This search seeks the biaxial strain in the (001) plane at which the density of InP3O9 (Cc) equals 3.192 g/cm³ within 0.005 g/cm³, computed with PBE in VASP 6.6.1. Calculations are available only at -0.8, 0, +0.8 and +1.6 %.

The first run, at 0 %, gives 3.227 g/cm³. The result so far is too high. Given that stretching a crystal usually lowers its density, +0.8 % is run next and yields 3.194 g/cm³. This meets the target of 3.192 g/cm³ within tolerance, ending the search after two runs.